Selecting from crystals that contain rubidium by shear modulus

The shear modulus is to be 17.36 GPa, within 1.00 GPa, for one of 10 crystals that contain rubidium. Candidates are calculated singly with r2SCAN, using VASP 6.6.1. For reference, earlier calculations provide the volume per atom of every candidate:

| candidate | structure | volume per atom (Å³) |
|---|---|---|
| Rb2PtH6 | Fm-3m | 17.107 |
| Rb2WI6 | Fm-3m | 40.896 |
| Rb2KScF6 | Fm-3m | 18.399 |
| Rb2PbCl6 | Fm-3m | 30.113 |
| Rb2PtC2 | P-3m1 | 26.323 |
| CsRbPtI6 | F-43m | 41.953 |
| Rb2NbSbO6 | Fm-3m | 13.067 |
| Rb2TiCl6 | Fm-3m | 27.615 |
| RbCaF3 | cubic perovskite | 17.736 |
| Rb2PtI6 | Fm-3m | 40.888 |

Earlier results suggest that, for crystals that contain rubidium, a larger volume per atom usually comes with a lower shear modulus, so we choose accordingly.

First, Rb2TiCl6: 8.35 GPa. Since the value falls short of the target, we choose a smaller volume per atom: Rb2PtC2 (26.323 Å³), which gives 17.78 GPa. This is the crystal we were looking for, so the search ends here.